Target: a band gap of 2.756 eV for AlB3N4 (Pm), within 0.010 eV. Setting varied: strain along [100] under uniaxial stress. Method: PBEsol in GPAW. The crystal structures were relaxed with rev-vdW-DF2 before these calculations. Values are available at -2, -1, 0, +1 and +2 %. Other settings have no entries.

The first run, at +1 %, gives 2.693 eV.

The result is below the target. A second run at -1 % shows the direction. It gives 2.574 eV.

A linear estimate from the last two runs gives about +2.1 %. We run at the nearest setting, +2 %, and get 2.755 eV.

The target is met within the tolerance. The search ends after three runs.